This search asks which of 12 crystals of two elements reaches a band gap of 0.60 eV, with a tolerance of 0.10 eV. The calculations use HSE12s in VASP 6.6.1 and treat the candidates one by one. It is important to know that the atomic positions and cell shapes came from an earlier relaxation with r2SCAN+D3(BJ). For each candidate the mean atomic mass is known in advance, as the following table shows.

| candidate | structure | mean atomic mass (u) |
|---|---|---|
| AlSe | P-6m2 | 52.98 |
| NbTe2 | CdI2 type | 116.04 |
| GaTe | NiAs type | 98.66 |
| Se2C | rutile | 56.65 |
| Te2S | Fmmm | 95.75 |
| In2Se3 | P-3m1 | 93.31 |
| InSe | P-6m2 | 96.90 |
| GaTe | C2/m | 98.66 |
| As2Te3 | C2/m | 106.53 |
| SnO | P4/nmm | 67.35 |
| Te2C | rutile | 89.07 |
| CS2 | rutile | 25.38 |

For crystals of two elements, earlier results suggest that a higher mean atomic mass usually goes together with a smaller band gap. This gives us a useful hint about which candidate to try next.

A first calculation for CS2 gives 3.79 eV.

This is too high, so we next try a crystal with a higher mean atomic mass: In2Se3, whose mean atomic mass is 93.31 u. It gives 0.63 eV.

So this is the crystal we were looking for, with a result close enough to 0.60 eV. The search took two runs.